At which biaxial strain in the (001) plane does the volume per atom of MgGeO3 (Pnma) come to 9.196 Å³, within 0.009 Å³? I answered this with PBEsol calculations in VASP. The settings are limited to -0.5, 0, +0.5 and +1 %, so any run has to use one of them.

I started at 0 %, which gave 9.253 Å³. The current value is too high. Stretching a crystal usually gives it more volume, so I chose −0.5 % as the next setting. It gave 9.192 Å³. Since this lies within the tolerance, no further runs were needed. The search took two runs in total.